Tuning the volume per atom of In4TeSe2S (P3m1) by strain along [1-100] under uniaxial stress

At which strain along [1-100] under uniaxial stress does the volume per atom of In4TeSe2S (P3m1) reach 29.707 Å³, within 0.020 Å³? PBE+D3(BJ) calculations in VASP are used to find out. No settings other than -3.6, -2.4, -1.2 and 0 % can be run.

A first calculation at 0 % returns 29.871 Å³. Because stretching a crystal usually gives it more volume, a value that is too high points to -1.2 % as the next setting. That run gives 29.710 Å³. This is within the tolerance, so the search ends after two runs.